Searching films that contain magnesium for a wanted surface energy

Using PBE in the unnamed code, I compute the surface energy of one candidate after another among 10 films that contain magnesium until one is at 2.69 J/m² to within 0.08 J/m².

Earlier calculations give the following mean nearest-neighbour distances for the candidates:

| candidate | crystal structure | film | mean nearest-neighbour distance (Å) |
|---|---|---|---|
| Mg4Te3Se(11-20) | P3m1 | 9.0 Å | 2.679 |
| MgZn2Te3(11-20) | P3m1 | 8.9 Å | 2.656 |
| MgZn3O4(11-20) | R-3m | 6.1 Å | 2.007 |
| Mg2ZnO3(001) | Immm | 4.5 Å | 2.096 |
| MgS2(11-20) | R-3m | 10.0 Å | 2.251 |
| MgSe(110) | rock salt | 5.8 Å | 2.691 |
| MgZnO2(100) | Cmmm | 7.9 Å | 1.915 |
| Mg5TeSe3S(100) | Imm2 | 8.6 Å | 2.529 |
| MgTe(10-10) | NiAs type | 7.3 Å | 2.935 |
| Mg2Cd2TeSe3(11-20) | P3m1 | 11.0 Å | 2.616 |

Among films that contain magnesium, a larger mean nearest-neighbour distance has mostly gone with a lower surface energy in earlier results, so I let that guide the choice.

The first candidate is MgZn2Te3(11-20), and its surface energy comes out as 0.24 J/m². That falls short, so I went to a smaller mean nearest-neighbour distance with MgZnO2(100) (1.915 Å): 2.67 J/m². MgZnO2(100) meets the target with 2.67 J/m², after two runs.